Searching among gallium-doped crystals for a target substitution energy

Using PBEsol in GPAW, we calculate the substitution energy of 14 gallium-doped crystals one at a time until one comes to −0.6 eV, within 0.1 eV.

For reference, the table below lists the change in volume per atom of every candidate, taken from earlier calculations.

| candidate | crystal structure | defect | change in volume (%) |
|---|---|---|---|
| SrPd2Ge2 | I4/mmm | Ga-doped, cell of 25 atoms | 0.180 |
| FeCu2GeS4 | I-42m | Ga-doped, cell of 32 atoms | 0.117 |
| MgAlB4 | Immm | Ga-doped, cell of 24 atoms | 1.217 |
| Si2Ge9Sn | P3m1 | Ga-doped, cell of 48 atoms | −1.101 |
| CsGeBr3 | R3m | Ga-doped, cell of 35 atoms | −1.446 |
| Ti10Si3Ge3 | P-62m | Ga-doped, cell of 32 atoms | 0.535 |
| NaLi6Sc | R-3m | Ga-doped, cell of 32 atoms | −1.559 |
| Cu2ZnSnSe4 | I-42m | Ga-doped, cell of 32 atoms | −1.565 |
| AlF3 | R-3c | Ga-doped, cell of 32 atoms | 0.676 |
| Si4GeC5 | I-4 | Ga-doped, cell of 40 atoms | 0.353 |
| Co4Si3Ge | R3 | Ga-doped, cell of 32 atoms | 0.124 |
| CdSiTeC | P3m1 | Ga-doped, cell of 36 atoms | 0.199 |
| CdSnSe2 | P4/mmm | Ga-doped, cell of 32 atoms | −0.052 |
| Si3Ge | C2/m | Ga-doped, cell of 32 atoms | 0.121 |

The choice is guided by what earlier results show for gallium-doped crystals, namely that a larger change in volume per atom mostly comes with a higher substitution energy.

1. We calculate Ga-doped CsGeBr3 first and obtain 0.0 eV.
2. The value exceeds the target, so we turn to a crystal with a smaller change in volume per atom. For Ga-doped Cu2ZnSnSe4, at −1.565 %, the result is −0.6 eV.

So this crystal is the answer, matching −0.6 eV closely enough.